The aim was to find the share of Br replaced by Cl at which the band gap of CsPbBr3 (Pnma) reached 3.384 eV within 0.020 eV. This was determined from MS2 calculations in VASP. All crystal structures had been relaxed with PBEsol before these calculations. The grid of settings comprised 0, 8.3, 66.7, 91.7 and 100 % only.

The initial setting was 100 %, giving 3.510 eV. A value that was too high came from the first run, which used an extreme setting. The remaining settings all lay on one side, so 91.7 % was taken next, with a result of 3.426 eV.

The value had moved towards the target without reaching it, so the search continued in the same direction at 8.3 %, giving 3.126 eV. The runs at 8.3 % and 91.7 % lay on either side of the target. The next calculation, at 66.7 %, gave 3.340 eV. No available setting reproduced the target of 3.384 eV within the tolerance. It lay between the results for the neighbouring settings 66.7 % and 91.7 %. The better of these was 91.7 %, with 3.426 eV, and a straight line through both results crossed the target at approximately 79.5 %.